The question is which of 12 crystals of space group R3 has a minimum direct gap of 1.7 eV, within 0.2 eV. I calculated the minimum direct gap with PBEsol in SIESTA, one candidate at a time. Known mean atomic mass for all candidates:

| candidate | mean atomic mass (u) |
|---|---|
| Ga5InAs4P2 | 68.76 |
| ScAl3O6 | 22.19 |
| NaLiNb2O6 | 31.17 |
| ScAl2GaO6 | 26.46 |
| GeSn6C5 | 70.41 |
| NaLiNb2S6 | 40.81 |
| Y3AlO6 | 38.97 |
| ScGaO3 | 32.54 |
| Sc3GaO6 | 30.06 |
| LuGaO3 | 58.54 |
| Al2GaInSe6 | 71.23 |
| NaLiNb2Se6 | 68.96 |

Looking at earlier results for crystals of space group R3, those with a higher mean atomic mass tend to have a smaller minimum direct gap. I used that to pick candidates.

I started with LuGaO3, which gives 3.2 eV. That's too high, so next is a crystal with a higher mean atomic mass: Al2GaInSe6, at 71.23 u. It gives 0.4 eV. From the last two results, a linear estimate gives a mean atomic mass of about 65.34 u. Of the remaining crystals, Ga5InAs4P2 is nearest with 68.76 u. Its result is 0.6 eV. After three runs, I have to report that the search came up empty. The results and the search rule both point to a mean atomic mass somewhere between 58.54 u and 68.76 u, and there's no untried candidate in that interval. Ga5InAs4P2's value of 0.6 eV was the nearest we got.